**Adjusting pressure to reach a chosen mean nearest-neighbour distance in TiSe2 (CdI2 type)**

For TiSe2 (CdI2 type), the mean nearest-neighbour distance depends on the pressure. Runs with vdW-DF-C09 in SIESTA find the pressure that gives 2.5265 Å, within 0.0010 Å. Calculations can be done at 0, 1, 2 and 4 GPa and at no other setting.

The first run, at 0 GPa, gives 2.5496 Å. The value so far is too high. Since pressure usually brings the atoms closer together, the next setting is 1 GPa. It gives 2.5431 Å.

A straight line through the last two runs reaches the target at about 3.6 GPa. The nearest available setting is 4 GPa. It gives 2.5259 Å. This matches 2.5265 Å within the tolerance. The search stops after three runs.